Which biaxial strain in the (001) plane gives CoNi3Si8 (Pmmm) the wanted in-plane stress

Question: which biaxial strain in the (001) plane brings the in-plane stress of CoNi3Si8 (Pmmm) to −2.251 GPa, within 0.500 GPa? Method: PBEsol in VASP. The choice of setting is limited to -1.5, -0.75, +0.75 and +1.5 %.

The search starts at +1.5 %. The result there is 4.664 GPa. The value so far is too high. It is known that more stretching needs more tensile stress. The next setting is therefore +0.75 %. It gives 2.453 GPa. By a straight line through the last two results, the target lies at about −0.85 %. −0.75 % is the nearest setting that can be used. It gives −2.555 GPa. The result meets the target within the tolerance. No further runs are needed.